### The biaxial strain in the (110) plane at which LaInAg2 (Heusler) reaches a target volume per atom

At which biaxial strain in the (110) plane does LaInAg2 (Heusler) have a volume per atom of 22.768 Å³, within 0.040 Å³? We answer this question with PBEsol calculations in Quantum ESPRESSO. The calculations are possible at -1.5, 0, +1.5 and +3 % and at no other setting.

At 0 %, our first run yields 22.436 Å³. The current value is too low, and stretching a crystal usually gives it more volume. The next setting is therefore +3 %. It returns 23.043 Å³. A linear estimate from the last two points puts the target at about +1.6 %. The closest setting available is +1.5 %, and it yields 22.743 Å³. This lies within the tolerance of the target, so the search ends after three runs.